The task is to find the pressure that brings the volume per atom of Al2SbP (P3m1) to 24.21 Å³, within 0.03 Å³. Each run is a calculation with PBEsol in VASP. Runs are possible only at the settings 0, 0.5, 1 and 2 GPa.

Step 1: run at 0 GPa. The value is 24.59 Å³. Physics helps here: pressure lowers the volume per atom. The current value is too high. So we move to 1 GPa. Its result is 24.23 Å³. That is close enough to 24.21 Å³. No further run is needed.